# MgSiN2 (Pna2_1): adjusting shear strain between [010] and [001] to reach a given minimum direct gap

Using SIESTA 5.4.2 at the LDA level, we searched for the shear strain between [010] and [001] giving MgSiN2 (Pna2_1) a minimum direct gap of 4.75 eV, within 0.02 eV. Only 0, +2.25, +4.5 and +6.75 % can be used as settings for the runs.

The run at 0 % comes out at 4.86 eV. Starting from an extreme setting gave a value above the target. That leaves only the settings on one side, and +2.25 % comes next, at 4.84 eV.

Right direction, not far enough: the run at +4.5 % yields 4.80 eV. The last two points, joined by a straight line, meet the target at about +7.3 %. We used +6.75 %, the nearest setting, which gives 4.72 eV. The search ends without a match. The results for +4.5 % and +6.75 %, which are neighbours, bracket 4.75 eV, yet both fall outside the tolerance. +6.75 % comes closest with 4.72 eV. Linear interpolation puts the target at about +5.9 %.